I search for the shear strain between [001] and [110] that brings the maximum zone-centre phonon frequency without LO shift of LiAl3 (Cu3Au type) to 402.5 cm⁻¹ ± 2.0 cm⁻¹, calculating with PBE in GPAW. I can run calculations only at the following settings: 0, +2.25, +4.5 and +6.75 %.

Starting at 0 %, I get 362.5 cm⁻¹. My first run used the setting at one end of the range, and its result came out too low. That leaves only settings on one side, so I ran +2.25 % next, which gives 375.4 cm⁻¹. From a straight line through the last two points, the target lies at roughly +7.0 %. I use +6.75 % and get 403.8 cm⁻¹. This meets the target within the tolerance, which ends the search after three runs.